**Searching among crystals of space group Pma2 for a given band gap**

In this exercise we look among 8 crystals of space group Pma2 for one with a band gap of 0.56 eV, within 0.10 eV. The band gap is calculated for one candidate at a time with PBE in VASP. We can use the mean atomic mass, which is already known for all candidates, and which the table below lists.

| candidate | mean atomic mass (u) |
|---|---|
| Rb2ClF | 56 |
| TaNbCN | 75 |
| SiGeSn2N4 | 49 |
| Ga2Tl2Te3Se | 126 |
| RbKNb2O6 | 41 |
| InCuO | 65 |
| Na2TeO3 | 37 |
| LaGaPd2Sb | 109 |

Since earlier results for crystals of space group Pma2 show that those with a higher mean atomic mass mostly have a smaller band gap, we let the mean atomic mass guide our choice.

We begin the search with Rb2ClF, obtaining a band gap of 4.69 eV.

Because the value is above the target, we look for a higher mean atomic mass and take Ga2Tl2Te3Se (126 u). Its result is 0.55 eV.

This matches the target of 0.56 eV, so the search stops after two runs.